My question here is simple: what biaxial strain in the (0001) plane brings the minimum direct gap of MoTe2 (P6_3/mmc) to 1.56 eV, give or take 0.01 eV? To find out, I ran HSE06@PBE calculations in GPAW. The structures themselves come from an earlier relaxation with rev-vdW-DF2. Only the following settings could be computed: -0.75, 0, +0.75 and +1.5 %.

I began with +0.75 %, which gives 1.46 eV. Since the value is too low and one run cannot show the direction, I added a run at +1.5 %. It gives 1.40 eV. A straight line through the last two runs reaches the target at about -0.50 %. The nearest setting available is -0.75 %, and it gives 1.60 eV. Drawing a straight line through the last two results, I expect the target near -0.30 %. I ran the closest available setting, 0 %, and got 1.53 eV. Here the search comes up empty. The results for -0.75 % and 0 %, two neighbouring settings, lie on either side of the target of 1.56 eV, but both fall outside the tolerance. 0 % is the closer, giving 1.53 eV, and a straight line between the two reaches the target near -0.32 %.